# A hunt through sheets that contain tellurium for a given ionisation energy

Among 9 sheets that contain tellurium, we search for one with an ionisation energy of 5.44 eV, within 0.02 eV, calculating each candidate in turn with WC in Quantum ESPRESSO. The atomic positions and cell shapes are relaxed beforehand with PBE.

From earlier calculations, the band gap of each candidate is known. The values are as follows.

```
candidate,band gap (eV)
GeTe,0.824
SbAsTe2Se,0.656
Bi3SbTe3Se3,0.449
ScBiSb2Te4Se2,0.868
BiSbTe2Se,0.671
Sc4Te3Se3,0.658
Bi3AsTe3Se3,0.583
PtTe2,0.744
BiSbTe3,0.732
```

In earlier results for sheets that contain tellurium, candidates whose band gap is larger mostly have an ionisation energy that is lower. This guides which one the search tries.

The search starts with PtTe2. Its ionisation energy is 4.83 eV. The result falls short. The next candidate, Bi3AsTe3Se3, has a smaller band gap of 0.583 eV and yields 5.43 eV. This is the crystal the search is after, found after two runs.